# Which of the crystals of space group P3m1 has the wanted elastic constant C11

Out of 10 crystals of space group P3m1, we want one whose elastic constant C11 comes to 102 GPa, with a tolerance of 4 GPa. The elastic constant C11 is computed with LDA in SIESTA 5.4.2, one candidate after another. From earlier calculations we already know the volume per atom of every candidate. The values are collected here:

```
candidate  volume per atom (Å³)
Mg2PI                    28.989
GaInN2                   13.165
HfTeSe                   25.667
Ca2PI                    30.649
CuAgBr2                  24.097
Be2PI                    19.252
In4Se3S                  27.613
GaInAsN                  18.566
Al4Se3S                  23.382
CdCu3S4                  18.055
```

For crystals of space group P3m1, earlier results suggest that the volume per atom and the elastic constant C11 move in opposite directions: a larger volume per atom mostly means a lower elastic constant C11. The choice of candidate follows this rule.

For GaInN2, the first crystal we try, the result is 252 GPa. The value is above the target, so we go to a larger volume per atom. HfTeSe, with 25.667 Å³, gives 100 GPa. HfTeSe, with 100 GPa, meets the target of 102 GPa. That took two runs.